Finding the biaxial strain in the (100) plane that gives ZrHfO4 (P-4m2) a chosen mean nearest-neighbour distance

We want to know at which biaxial strain in the (100) plane the mean nearest-neighbour distance of ZrHfO4 (P-4m2) reaches 2.060 Å, within 0.001 Å. We answer this with MACE-MPA-0 calculations in MACE. Runs are available at -3, -1.5, 0, +1.5 and +3 % and at no other settings.

We begin at +1.5 % and obtain 2.067 Å. The result is higher than wanted. Which way to move is not yet known from one run, so the next calculation is at +3 %. It gives 2.060 Å. This is within the tolerance, so the search is complete.